**The minimum direct gap of crystals that contain potassium and the closest match to a target**

Which of 8 crystals that contain potassium has a minimum direct gap of 1.0 eV, within 0.1 eV? The minimum direct gap is calculated with LDA in PySCF, one candidate at a time. Relaxation of the crystal structures was done first, with PBE. The mean atomic mass of each candidate is already known:

```
candidate   structure  mean atomic mass (u)
K2IBr          P4/mmm                    71
K2Si2Pb2O7        P-3                    51
KAg2SbS4        I-42m                    63
K2Sn2SbAs        P3m1                    85
KAg2PS4         I-42m                    52
K2SnCl6         Fm-3m                    46
KTaAg2S4        I-42m                    71
K2Si2Sn2O7      P-3m1                    37
```

Among crystals that contain potassium, a higher mean atomic mass has mostly gone with a smaller minimum direct gap in earlier results, and the search uses this as a guide. First comes K2SnCl6. Its minimum direct gap is 2.1 eV. To lower the result, a crystal with a higher mean atomic mass is taken: KAg2SbS4 (63 u). Its result is 0.9 eV. The result lies within the tolerance, so this crystal is the one sought. The search took two runs.